# Searching among crystals that contain magnesium for a target maximum zone-centre phonon frequency without LO shift

Using MACE-MPA-0+D3(BJ) in MACE 0.3.16, we calculate the maximum zone-centre phonon frequency without LO shift of 12 crystals that contain magnesium one at a time until one comes to 686.2 cm⁻¹, within 20.0 cm⁻¹. The candidates and their known mean atomic masses are as follows.

| candidate | structure | mean atomic mass (u) |
|---|---|---|
| MgHfO3 | R32 | 50.16 |
| MgHfTiPbO6 | F-43m | 55.39 |
| Mg2SiSnO6 | R3 | 29.14 |
| MgSc2SiO6 | P-6m2 | 23.83 |
| MgBeHg2S4 | P3m1 | 70.34 |
| Mg2Cd4SeS5 | P3m1 | 61.46 |
| MgGeN2 | R-3m | 31.24 |
| Mg3Zn2Hg3S8 | C2/m | 66.37 |
| MgSn5O6 | Cm | 59.49 |
| Mg2In2Te2S3 | P-3m1 | 69.96 |
| MgSn3O4 | Pmm2 | 55.55 |
| Mg3ZnO4 | P4/mmm | 25.29 |

In earlier results for crystals that contain magnesium, candidates with a higher mean atomic mass have mostly had a lower maximum zone-centre phonon frequency without LO shift, which points the search in a useful direction. The first candidate is Mg2In2Te2S3, with a maximum zone-centre phonon frequency without LO shift of 388.2 cm⁻¹. That is too low, so next we take a crystal with a lower mean atomic mass: MgHfO3, whose mean atomic mass is 50.16 u. It gives 678.7 cm⁻¹. That matches 686.2 cm⁻¹ within the tolerance, so this crystal is the one sought, found after two runs.